**Which of the crystals that contain indium has the wanted band gap**

Goal: which of 9 crystals that contain indium has a band gap of 0.8 eV, within 0.1 eV? Band gap calculated one candidate at a time, with r2SCAN in VASP 6.6.1. Geometry came from an earlier relaxation with PBE, not with the method used here.

Each candidate's mean atomic mass is already available. Here it is.

| candidate | structure | mean atomic mass (u) |
|---|---|---|
| In3SbAs2 | Imm2 | 102.68 |
| LuInO3 | P3m1 | 67.56 |
| In5Sb3N2 | I-4m2 | 96.74 |
| ScInCdC2 | P-4m2 | 59.24 |
| In2AsPO8 | C2 | 38.63 |
| Ga2In3AsP4 | R3m | 68.27 |
| Hf2In2O7 | C2/m | 63.51 |
| GaInSb2 | P3m1 | 107.02 |
| Y2Hf2InN5 | R-3m | 71.96 |

Among crystals that contain indium, earlier results link a higher mean atomic mass to a smaller band gap in most cases. The choice follows this. Run 1 is Hf2In2O7. Its band gap comes out at 3.1 eV. Too high. Next comes GaInSb2, whose mean atomic mass is higher at 107.02 u. Its result is 0.0 eV. Linear estimate: mean atomic mass near 95.79 u. Nearest remaining candidate is In5Sb3N2, at 96.74 u. Got 0.0 eV. Under target, so lower mean atomic mass next. Candidate Y2Hf2InN5, mean atomic mass 71.96 u. Result: 0.9 eV. This is the one. We stop here.